# Finding the biaxial strain in the plane normal to [001] that gives Cu2ZnSnS4 (I-4) a chosen shortest interatomic distance

The question is which biaxial strain in the plane normal to [001] brings the shortest interatomic distance of Cu2ZnSnS4 (I-4) to 2.319 Å, within 0.001 Å. Calculations with PBE in the unnamed plane-wave code answer it. Runs are possible only at 0, +0.88, +1.23 and +4.26 %.

The search starts at 0 %. The result is 2.317 Å. The value so far is too low. It is known that stretching a crystal usually moves its atoms apart. This points to +1.23 %. The run there gave 2.326 Å.

The runs at 0 % and +1.23 % bracket the target. So +0.88 %, in between, comes next. It gives 2.323 Å. The search ends without a match. The target of 2.319 Å lies between the results for 0 % and +0.88 %. Both results fall outside the tolerance. 0 % comes closest, with 2.317 Å. Linear interpolation puts the target at about +0.29 %.